We require the biaxial strain in the (0001) plane that brings the minimum direct gap of MoS2 (P6_3/mmc) to 1.591 eV (tolerance 0.020 eV). Runs were made with VASP at the PBE+D3(BJ) level. For this study, calculations are possible at -1, 0, +1 and +2 % and at no other setting.

The initial run was made at 0 % and gave 1.707 eV. The value is above the target. With only one point the direction is unknown, so we tried +2 %, which gives 1.496 eV. On a linear estimate the target lies at roughly +1.1 %, so the next run was at +1 %. It gives 1.597 eV. That is close enough to the target, and the search stops at this point.